For CdTe (zinc blende), we look for the biaxial strain in the (110) plane that brings the mean nearest-neighbour distance to 2.7988 Å, allowing a tolerance of 0.0010 Å. Each run is a Stillinger-Weber calculation in LAMMPS. Keep in mind that runs are possible at -1, -0.5, 0, +0.5 and +1 % and at no other settings.

At 0 %, the first calculation yields 2.8174 Å.

The result is too high. Physics helps with the next choice here: stretching a crystal usually moves its atoms apart. Following this, we move to -0.5 %, which gives 2.8079 Å.

Fitting a straight line to the last two points, we expect the target at roughly -0.98 %. The closest available choice, -1 %, yields 2.7985 Å.

With this, the target of 2.7988 Å is met within the tolerance, and we stop.